**Searching crystals of four elements for a given maximum zone-centre phonon frequency without LO shift**

Take 10 crystals of four elements. We're looking for a maximum zone-centre phonon frequency without LO shift of 171.13 cm⁻¹, to within 20.00 cm⁻¹. We compute one candidate at a time, with MACE-MPA-0 in MACE. What we know going in is the mean atomic mass of every candidate:

| candidate | mean atomic mass (u) |
|---|---|
| InCuAsCl (R3m) | 72.18 |
| LiGaPb2O6 (P-31m) | 58.71 |
| ZnPbTeSe (P3m1) | 119.79 |
| HfTi2CN2 (I4/mmm) | 52.37 |
| KLaHfO4 (P4/nmm) | 60.07 |
| Ge3SnTeSe3 (P4/mmm) | 87.64 |
| YSc3Al2N6 (Pmm2) | 30.15 |
| Sr3Ru2SnO9 (Cmmm) | 48.51 |
| Hf3TiC3N (R3m) | 79.17 |
| NiSnBi2O6 (R3) | 69.14 |

Earlier results for crystals of four elements show a pattern. Those with a higher mean atomic mass mostly have a lower maximum zone-centre phonon frequency without LO shift. We use that to pick the next candidate.

For InCuAsCl, the maximum zone-centre phonon frequency without LO shift is 222.70 cm⁻¹. That's our starting point. That's above the target. We go for a higher mean atomic mass: Hf3TiC3N, with 79.17 u. Result: 667.11 cm⁻¹. With Hf3TiC3N we drifted away from the target. So there's more to it than the mean atomic mass. Let's continue. With the result too high, a higher mean atomic mass was called for, and ZnPbTeSe (119.79 u) came next, giving 182.80 cm⁻¹. That matches 171.13 cm⁻¹. This is the one. It took three runs.